Using r2SCAN in GPAW, we will calculate the band gap of 12 films that contain arsenic one by one until we find one at 6.658 eV, allowing a deviation of 0.040 eV. From earlier calculations we already know the mean nearest-neighbour distance of each candidate. The table lists them.

```
candidate,crystal structure,film,mean nearest-neighbour distance (Å)
BaAgAs(11-20),P6_3/mmc,9.0 Å,2.8078
Al3As2P(010),Imm2,11.9 Å,2.3910
Al2InAs3(11-20),P3m1,8.2 Å,2.4654
GaIn2Sb2As(11-20),P3m1,4.4 Å,2.6068
Ga2SbAs(110),–,"8 Å, Sb at the surface",2.4685
CsAsF6(11-20),R-3,7.4 Å,1.9161
AlGa2As3(010),Imm2,18.1 Å,2.4456
AlTlAsP(11-20),P3m1,12.3 Å,2.4541
Ga3AlAs4(11-20),P3m1,8.0 Å,2.4259
GaB2As3(100),Imm2,3.6 Å,2.0627
Al2GaAs3(11-20),P3m1,10.1 Å,2.4402
GaInAs2(11-20),R3m,8.3 Å,2.4901
```

Earlier results for films that contain arsenic show that those with a larger mean nearest-neighbour distance mostly have a smaller band gap. We can use this to guide the choice. As a first try, Al3As2P(010) gives 1.471 eV. That falls short, so the next candidate is CsAsF6(11-20), with a smaller mean nearest-neighbour distance of 1.9161 Å. Its result is 6.660 eV. This is the crystal we were looking for, so the search is finished.